Which strain along [1-100] under uniaxial stress gives HfTe2 (CdI2 type) a Fermi velocity of 5.56 ×10⁵ m/s within 0.03 ×10⁵ m/s? Calculations with PBE+D3(BJ) in VASP 6.6.1 answer this. Only -4.5, -3, -1.5 and 0 % can be used as settings for the runs.

The search begins at 0 %, with a result of 5.07 ×10⁵ m/s. Too low a value from the first run, made at the outermost setting, leaves one side to search. Running -3 % next yields 5.47 ×10⁵ m/s. The last step helped but fell short. The run at -4.5 %, further along, gives 5.57 ×10⁵ m/s. That matches the target of 5.56 ×10⁵ m/s within the tolerance, and the search stops here. Exactly 5.56 ×10⁵ m/s would lie at about -4.35 %, interpolated between the runs.